# Candidates among crystals that contain cobalt with a prescribed density

To find a crystal with a density of 7.9 g/cm³ (tolerance 0.2 g/cm³) among 10 crystals that contain cobalt, we calculated candidates individually with MACE-MPA-0 in MACE. For every candidate, the mean atomic mass is available beforehand, as listed below.

| candidate | structure | mean atomic mass (u) |
|---|---|---|
| Co5Si3Ge2 | C2/m | 52.42 |
| LiCo2S4 | spinel | 36.15 |
| FeCoNi2 | Pmm2 | 58.04 |
| Ti2CoNiSi2 | P2_1/m | 44.92 |
| NbCo2Ru | P4/mmm | 77.96 |
| Ta2Co5Ir | Amm2 | 106.10 |
| Co2GeP | P-6m2 | 55.37 |
| Al6CoAg | P-6m2 | 41.09 |
| Co2Pd | P4/mmm | 74.76 |
| TmCo2Si2 | I4/mmm | 68.59 |

For crystals that contain cobalt, earlier results indicate that the density is mostly higher where the mean atomic mass is higher. This served as a guide in the search.

We began with Ta2Co5Ir, whose density comes out as 13.8 g/cm³. With the value above the target, we turned to TmCo2Si2, whose mean atomic mass is lower at 68.59 u, giving 7.9 g/cm³. This crystal is therefore the one sought, and the search ended after two runs.